SrTi2PbO6 (Pmm2): the pressure that gives a wanted minimum direct gap

Question: which pressure gives SrTi2PbO6 (Pmm2) a minimum direct gap of 2.722 eV, to within 0.005 eV? Runs with Quantum ESPRESSO at the PBE+U level settle it. Prior to these runs, each structure was relaxed with PBE. The calculations are limited to 0, 4, 8, 12 and 16 GPa.

First result: 3.389 eV, at 0 GPa. With the first run at an extreme setting and its value too high, the search can only continue to one side. 8 GPa gives 2.721 eV. This lies close enough to the target of 2.722 eV, and the search is complete after two runs.